# A worked example: the minimum direct gap of Cs2Pb2I3Cl3 (Pmm2) as a function of the pressure

Using PBE+rVV10L in VASP, we will search for the pressure at which the minimum direct gap of Cs2Pb2I3Cl3 (Pmm2) comes to 1.744 eV, allowing a deviation of 0.007 eV. As a preparation step, all crystal structures were relaxed with PBE. You cannot pick any value you like here. Runs are possible at 0, 0.5, 1 and 1.5 GPa, and at no other settings.

Starting at 0 GPa, the result is 1.879 eV. At this point the search has one direction open: the first run used an end setting and its value was too high. So 1 GPa is next, and it gives 1.781 eV. Using a straight line through the two latest results, the estimate is about 1.38 GPa. The closest setting we can use is 1.5 GPa, and it yields 1.745 eV. The run at 1.5 GPa gives 1.745 eV, close enough to 1.744 eV. We can stop here after three runs.